One candidate at a time, PBE calculations in VASP give the Fermi velocity of 16 crystals of space group R-3m, with the aim of reaching 8.93 ×10⁵ m/s within 0.40 ×10⁵ m/s.

Earlier calculations provide the mean nearest-neighbour distance for every candidate, as listed in the table.

| candidate | mean nearest-neighbour distance (Å) |
|---|---|
| AlIn | 3.1067 |
| TaCu | 2.8011 |
| HgSbO2 | 2.4955 |
| HgPb | 3.3557 |
| In2SeN | 2.5755 |
| ZnHgSe2 | 2.7488 |
| FeCo2Ni | 2.4984 |
| ZnHgS2 | 2.6253 |
| GaInSb2 | 2.9449 |
| Nb2AlC | 2.3642 |
| BiTe | 3.2514 |
| Co3Cu | 2.4725 |
| TiPt | 2.7649 |
| AuSbS2 | 2.7409 |
| CrCo3 | 2.4849 |
| SnPb | 3.4725 |

Earlier results for crystals of space group R-3m show that those with a larger mean nearest-neighbour distance mostly have a higher Fermi velocity. This guides the choice of the next candidate. Starting with AuSbS2, the calculation gives 6.41 ×10⁵ m/s. This is below the target, and GaInSb2 is chosen next for its larger mean nearest-neighbour distance of 2.9449 Å. It yields 8.66 ×10⁵ m/s. This is the crystal sought, since its result meets the target of 8.93 ×10⁵ m/s.